The question is which of 13 crystals that contain lithium has a volume per atom of 10.4 Å³, within 0.8 Å³. We calculate the volume per atom with PBE in VASP, one candidate at a time. The candidates and their known mean atomic mass are listed in the table.

| candidate | mean atomic mass (u) |
|---|---|
| Li2O (P4/mmm) | 9.96 |
| LiBe (NiAs type) | 7.98 |
| Cs2LiMoF6 (Fm-3m) | 48.27 |
| LiSi2B3 (P-6m2) | 15.92 |
| LiWS3 (cubic perovskite) | 57.39 |
| NaLiB2 (P-6m2) | 12.89 |
| Li2ZnO2 (Cm) | 22.25 |
| LiBe4 (Im-3m) | 8.60 |
| LiGe2P3 (P6/mmm) | 40.85 |
| Li4TmGe (P2/m) | 44.89 |
| Li2F3 (P-3m1) | 14.17 |
| CsLi2 (P-6m2) | 48.93 |
| CsLiCr2Te2S3 (Cm) | 66.14 |

We let earlier results guide the search. For crystals that contain lithium, those with a higher mean atomic mass have mostly shown a larger volume per atom.

The search begins with CsLiCr2Te2S3, with a volume per atom of 29.6 Å³.

Too high. We therefore moved to a lower mean atomic mass and took Li2ZnO2, with 22.25 u. It yields 11.4 Å³.

Drawing a straight line through the last two results, we expect the target at a mean atomic mass of roughly 19.84 u. LiSi2B3, with 15.92 u, is the nearest remaining candidate and gives 12.4 Å³.

Against the rule of thumb, LiSi2B3 takes us further from the target. Clearly the mean atomic mass is not the only factor. Since the value is too high, we picked NaLiB2, which has a lower mean atomic mass of 12.89 u. The result is 13.3 Å³.

Here the rule of thumb fails. NaLiB2 moves away from the target, so more than the mean atomic mass matters. Since the value is too high, we picked LiBe, which has a lower mean atomic mass of 7.98 u. The result is 10.3 Å³.

This is within the tolerance, so this crystal is the one sought.